The search covers 8 films with (100) faces. Target: a minimum direct gap of 1.484 eV, within 0.090 eV. Each candidate is calculated in turn, with PBEsol in the unnamed plane-wave code. Each candidate has a mean nearest-neighbour distance from earlier calculations. These are listed below.

| candidate | crystal structure | film | mean nearest-neighbour distance (Å) |
|---|---|---|---|
| Bi2SeO2(100) | I4/mmm | 3.9 Å | 2.2662 |
| In2CuAgTe2Se2(100) | C2 | 15.2 Å | 2.5216 |
| TiO2(100) | P2_1/c | 14.1 Å | 1.8811 |
| MgTaNbO6(100) | P-42_1m | 4.7 Å | 1.8729 |
| SnSiO4(100) | I-4 | 7.9 Å | 1.6817 |
| Sr2ZnAsP(100) | Cmc2_1 | 4.2 Å | 2.5887 |
| Al2In2S5O(100) | C2 | 9.1 Å | 2.1943 |
| GeO2(100) | rutile | 11.1 Å | 1.8597 |

Earlier results cover films with (100) faces. In these, the minimum direct gap is mostly smaller where the mean nearest-neighbour distance is larger. The search uses this as a guide. The opening candidate, Sr2ZnAsP(100), yields 0.375 eV. This undershoots. The search turns to Bi2SeO2(100), whose mean nearest-neighbour distance is smaller at 2.2662 Å. The result is 1.524 eV. This is the crystal that was looked for. The search took two runs.